### Finding the pressure that gives WMo (Cmme) the wanted Fermi velocity

Our question is this: which pressure brings the Fermi velocity of WMo (Cmme) to 7.50 ×10⁵ m/s, to within 0.01 ×10⁵ m/s? To find out, we run calculations with PBEsol in VASP 6.6.1. The available settings are 0, 3, 6 and 12 GPa, and runs can only be done at these values.

We start at 0 GPa and get 7.38 ×10⁵ m/s. Here is what we know so far: the first run used the end of the range, and its value is too low. The remaining settings all lie on one side of it. Trying 6 GPa next, we get 7.50 ×10⁵ m/s. Good, that lies within the tolerance of the target value. The search ends here.